We screened 14 crystals of three elements for a band gap of 1.623 eV, within 0.200 eV, by calculating one candidate at a time with HSEsol in VASP. Structural relaxation had been performed beforehand with PBEsol.

For all candidates, the mean atomic mass was available beforehand and is listed below.

```
candidate,structure,mean atomic mass (u)
Cs2PdF6,Fm-3m,54
AlBN2,P3m1,16
RbMgH3,cubic perovskite,23
CaSnO2,P4mm,48
ZnCd3Te4,Cm,114
Ti3GeO8,Cm,29
CrPtTe2,P-3m1,126
MgZnTe2,P-4m2,86
HfGeO4,P2/c,53
Li6H5F,C2/m,5
Sc2AlN3,P-3m1,26
BaHgTe2,R-3m,148
Lu2InN3,P-3m1,84
CdSnO2,P4mm,66
```

Among crystals of three elements, a higher mean atomic mass had mostly gone with a smaller band gap in earlier results, and this was used to select the next candidate.

The calculation for MgZnTe2, the first candidate, yielded 2.379 eV. This result was too high, so a crystal with a higher mean atomic mass was taken next: ZnCd3Te4, with 114 u, gave 1.567 eV. This value fell within the tolerance, so the crystal was accepted and the search was concluded.